Search over biaxial strain in the (0001) plane for a wanted maximum zone-centre phonon frequency without LO shift of Al2CS (R3m)

At which biaxial strain in the (0001) plane does the maximum zone-centre phonon frequency without LO shift of Al2CS (R3m) come to 726.5 cm⁻¹, within 0.7 cm⁻¹? Calculations with PBE, run in the unnamed plane-wave code, are used to settle this. No runs can be made between the listed settings, which are -3.6, -2.4, -1.2 and 0 %.

At −3.6 %, the starting point, the result is 732.1 cm⁻¹.

With the starting setting at the edge of what is available and its result above the target, the search can only proceed in one direction. It moves to −1.2 %, where the calculation returns 721.3 cm⁻¹.

Drawing a straight line through the two most recent results puts the target near −2.4 %, so the next run uses the closest available setting, −2.4 %, and obtains 726.1 cm⁻¹.

The result is within the tolerance, so the workflow accepts it and stops the search.